It is to be determined at which biaxial strain in the (100) plane a strain normal to the plane of -0.671 % ± 0.200 % is obtained for Ti2TaNb3N6 (Cm). PET-OMat-S calculations are run in UPET for this. Runs can be performed at the following settings only: -2.4, -1.2, +1.2 and +2.4 %.

A first run at +2.4 % gives -1.623 %. It is known that a crystal that is stretched in a plane usually gets thinner across it. With the current value too low, the search was therefore moved to +1.2 %, which gave -0.771 %. The target of -0.671 % is reached within the tolerance. No further settings were tried.